# ScAl3N4 (Pm-3m): the strain along [110] under uniaxial stress at which a target band gap is reached

For ScAl3N4 (Pm-3m), the strain along [110] under uniaxial stress is to be found at which the band gap comes to 4.459 eV, with a tolerance of 0.010 eV. The runs are done with r2SCAN0 in VASP. The calculations were done on structures that had previously been relaxed with PBEsol. The runs are restricted to 0, +1, +2 and +3 %.

First, 0 % is tried. This gives 4.525 eV. Too high a value was returned by the first run, made at an extreme setting. This left settings on a single side, of which +1 % was taken next. It gave 4.460 eV. This result is accepted, as it falls within the tolerance of the target. The search required two runs.